At which biaxial strain in the (010) plane does the density of Cd2Ag3BiO6 (C2/m) come to 7.63 g/cm³, within 0.01 g/cm³? Calculations with HSE12 in the unnamed code are used to answer this. The available settings are limited to -3, -2, -1 and 0 %.

Starting at 0 %, the result is 7.55 g/cm³. So far the result is too low. It is known that stretching a crystal usually lowers its density. This points to -2 % as the next setting, and it gives 7.70 g/cm³. Fitting a straight line to the last two results puts the target near -1.1 %. The run is made at -1 %, the nearest available setting, giving 7.63 g/cm³. This is within the tolerance, and the search ends here.